# Search among crystals that contain selenium by Fermi velocity

This section searches 10 crystals that contain selenium for one with a Fermi velocity of 4.8 ×10⁵ m/s, within 0.1 ×10⁵ m/s, calculating one candidate at a time with r2SCAN in VASP 6.6.1. The crystal structures were relaxed with PBE+D3(BJ) before these calculations.

Known values of mean atomic mass for all candidates:

```
candidate    structure  mean atomic mass (u)
CuSe            P4/nmm                    71
PdTeSe            P3m1                   104
InSe         rock salt                    97
WSe3         ReO3 type                   105
ZrTeSe            P3m1                    99
CuSe         NiAs type                    71
NbSeS              R3m                    68
CuSe       zinc blende                    71
VSe2         CdI2 type                    70
TiSeS             P3m1                    53
```

In earlier results for crystals that contain selenium, those with a higher mean atomic mass were mostly the ones with a higher Fermi velocity. This is used to pick the next candidate.

The first candidate is WSe3, with a Fermi velocity of 5.9 ×10⁵ m/s. The next candidate, InSe, has a lower mean atomic mass (97 u), as the last result was too high. It gives 8.6 ×10⁵ m/s. With InSe, the result moved away from the target, so factors other than the mean atomic mass play a part. The search goes on. For TiSeS, chosen for its lower mean atomic mass of 53 u after a result that was too high, the calculation gives 3.6 ×10⁵ m/s. The last two results, joined by a straight line, point to a mean atomic mass of about 64 u. Taking NbSeS (68 u), the closest remaining, gives 2.4 ×10⁵ m/s. Against the rule of thumb, NbSeS moved the result away from the target. Clearly the mean atomic mass is not the only factor, and the search goes on. The next candidate, CuSe (P4/nmm), has a higher mean atomic mass (71 u), as the last result was too low. It gives 4.9 ×10⁵ m/s. With this crystal found, the search is complete after five runs.